**Finding a crystal with a given effective hole mass among crystals that contain lead**

The question is which of 9 crystals that contain lead has an effective hole mass of 1.2 mₑ within 0.1 mₑ. To answer it, we calculate the effective hole mass with r2SCAN in VASP, taking the candidates one by one. All crystal structures had first been relaxed with PBEsol, and the calculations were then carried out on those structures.

From earlier calculations we already know the band gap of each candidate, as listed in the following table.

| candidate | structure | band gap (eV) |
|---|---|---|
| CaZrHfPbO6 | I-4 | 3.873 |
| ZrHfTiPb3O9 | P3m1 | 3.179 |
| RbPbI2Br | P4/mmm | 1.588 |
| SnPbB2O6 | R-3 | 3.939 |
| BaZrHfPbO6 | I-4 | 3.864 |
| ZrTiSnPbO6 | Imm2 | 1.899 |
| SrTiSnPbO6 | Pmmm | 3.131 |
| MgPbF4 | P4/mmm | 4.083 |
| SrHf2PbSe6 | Amm2 | 0.827 |

Our choice is guided by earlier results for crystals that contain lead, in which a larger band gap mostly went along with a larger effective hole mass. Beginning with RbPbI2Br, we find an effective hole mass of 0.1 mₑ. As the last result is too low, we pick BaZrHfPbO6, whose band gap of 3.864 eV is larger, and find 1.2 mₑ. With 1.2 mₑ, BaZrHfPbO6 meets the target of 1.2 mₑ, after two runs in all.